Which of 13 crystals of three elements reaches a transverse speed of sound of 3.53 km/s, within 0.10 km/s? To answer this, the transverse speed of sound is calculated with PBEsol in the unnamed code, one candidate after another.

Earlier calculations have already provided the volume per atom for every candidate, and these values are collected below.

```
candidate          volume per atom (Å³)
Zn5Cd2Te7 (R3m)                   29.63
TaNb3N4 (P-6m2)                   10.44
TiAl2Ru3 (P4/mmm)                 13.51
Al2SbAs (Pmn2_1)                  25.83
Ca3VSe4 (Pm-3m)                   23.28
LiBiO3 (R-3c)                     11.95
Na3CrI6 (P-31c)                   35.43
Al2RhRu (Heusler)                 13.10
ScWO4 (Cmmm)                      11.50
ZrNbN2 (P4/nmm)                   11.15
Pb3SeS2 (P-3m1)                   26.58
TaNbMo (P3m1)                     16.73
Mo2SiGe (Cmmm)                    14.68
```

Among crystals of three elements, a larger volume per atom has mostly gone together with a lower transverse speed of sound in earlier results, which provides a guide for the search.

The first candidate is Ca3VSe4, and its transverse speed of sound is calculated to be 2.94 km/s.

This falls short of the target, and the search therefore turns to a crystal with a smaller volume per atom, namely TaNbMo (16.73 Å³). Its result is 2.30 km/s.

Contrary to what the rule of thumb suggests, the value for TaNbMo lies further from the target, and the volume per atom clearly does not account for everything. The search proceeds nonetheless. With the value too low, the next choice is TaNb3N4, which has a smaller volume per atom of 10.44 Å³ and gives 4.57 km/s.

A linear estimate based on the last two results suggests a volume per atom of about 13.32 Å³. Of the remaining crystals, TiAl2Ru3 (13.51 Å³) lies nearest to this, and its result is 3.63 km/s.

With this result, the crystal in question is identified as the one that was sought, after four runs in total.